**Search for the biaxial strain in the (001) plane at which Al3Co (P4/mmm) reaches a given Fermi velocity**

Task: find the biaxial strain in the (001) plane at which the Fermi velocity of Al3Co (P4/mmm) reaches 5.558 ×10⁵ m/s, within 0.030 ×10⁵ m/s. Each run calculates the Fermi velocity with LDA in the unnamed code. Calculations can be run at 0, +0.8, +1.6 and +2.4 % and at no other settings.

A first run at 0 % yields 5.810 ×10⁵ m/s. The first run was made at an end of the range, and its value exceeds the target. This leaves settings on one side only, and +0.8 %, run next, gives 5.567 ×10⁵ m/s. The result lies within the tolerance of the target, and the search stops after two runs.